Using UPET 0.3.1 with PET-OMAD-S, we search for the strain along [100] under uniaxial stress that brings the mean nearest-neighbour distance of Al7Ga2As6P3 (Cm) to 2.400 Å within 0.001 Å. Only the settings -4.5, -3, -1.5 and 0 % are admissible for the calculations.

The search begins at 0 %, with a result of 2.407 Å.

The value obtained so far is too high. It is known that stretching a crystal usually moves its atoms apart, so the search moves to -1.5 % and obtains 2.399 Å. This lies within the tolerance, and the search ends after two runs.